## Searching crystals with the rock-salt structure for a target lattice parameter a

Among 9 crystals with the rock-salt structure, one is sought whose lattice parameter a is 6.088 Å within 0.050 Å. Calculations with PW91 in SIESTA are run on one candidate after another. The mean atomic mass of each candidate is known in advance and listed here.

| candidate | mean atomic mass (u) |
|---|---|
| KF | 29.05 |
| SnSe | 98.84 |
| LaO | 77.45 |
| SnO | 67.35 |
| GaAs | 72.32 |
| CdO | 64.20 |
| VN | 32.47 |
| BaSe | 108.15 |
| TiSi | 37.98 |

The choice is guided by earlier results for crystals with the rock-salt structure. There, crystals with a higher mean atomic mass mostly had a larger lattice parameter a.

We start with BaSe and get 6.662 Å. That is above the target. A crystal with a lower mean atomic mass should help, so LaO (77.45 u) is next, giving 5.174 Å. By a linear estimate, the target needs a mean atomic mass of about 96.31 u. Among the remaining crystals, SnSe is closest at 98.84 u. Its result is 6.107 Å. Found it after three runs. The search ends.